Search over biaxial strain in the (100) plane for a chosen mean nearest-neighbour distance in Ti4NiP (P4/mcc)

Aim: find the biaxial strain in the (100) plane at which Ti4NiP (P4/mcc) has a mean nearest-neighbour distance of 2.5180 Å, within 0.0020 Å. Calculations with PBEsol in VASP. Only the following settings are open for runs: -1.5, -0.75, 0, +0.75 and +1.5 %.

The first calculation, at -0.75 %, yields 2.4982 Å.

The value is too low. Stretching a crystal usually moves its atoms apart, so the search moves to +0.75 %, which gives 2.5146 Å.

Same direction, further: run at +1.5 %, giving 2.5186 Å.

The target was 2.5180 Å, and this result is within tolerance. Done.

Exactly 2.5180 Å would lie at about +1.387 %, interpolated from the runs.